This study addressed the pressure required for a lattice parameter b of 7.399 Å in Fe2PdPt (Cmmm), within 0.004 Å. The lattice parameter b was calculated with PBEsol using CP2K 2026.2. Only the settings 0, 2, 4, 6 and 8 GPa were available for the calculations.

The first run, at 0 GPa, gave 7.418 Å. The result was too high, so the next setting was taken on the side indicated by the relation that pressure usually shortens the lattice parameters. 4 GPa was then calculated, giving 7.382 Å. A straight line through the last two runs reached the target at about 2.1 GPa. The nearest available setting, 2 GPa, gave 7.399 Å. This met the target of 7.399 Å within the tolerance, completing the search after three runs.